For Ge2SeS (single layer), we look for the biaxial strain in its plane that brings the minimum direct gap to 1.198 eV, to within 0.010 eV, using PBEsol calculations in GPAW. For this, the options are 0, +1, +2 and +4 %, with nothing outside that list.

First up is +4 %, giving 1.337 eV. Run one used an extreme setting, and its value was too high. That leaves settings on one side only, and +2 % comes next, giving 1.195 eV. That falls within tolerance, which finishes the search in two runs. By interpolation, the setting for exactly 1.198 eV would be about +2.04 %.